**Finding the pressure at which MgF2 (Pa-3) reaches a given density**

I looked for the pressure at which the density of MgF2 (Pa-3) comes to 3.692 g/cm³, within 0.020 g/cm³, using PBEsol in VASP. Runs are possible only at 0, 5, 10 and 20 GPa.

The first run, at 0 GPa, gives 3.432 g/cm³.

The value so far is too low. Since pressure raises the density, the next run was 10 GPa, which gave 3.702 g/cm³.

This meets the target of 3.692 g/cm³ within the tolerance, and the search stops after two runs.